Calculations with PBE in GPAW determine the pressure at which the minimum direct gap of LiCl (wurtzite) comes to 6.04 eV, within 0.02 eV. The available settings are limited to 0, 1, 2, 3 and 4 GPa.

The first run, at 0 GPa, gives 5.92 eV.

An end-of-range setting was used first. Its value was too low, and only one direction was left open. The next run, at 1 GPa, gave 6.04 eV. The target of 6.04 eV is met within the tolerance, and the search is complete.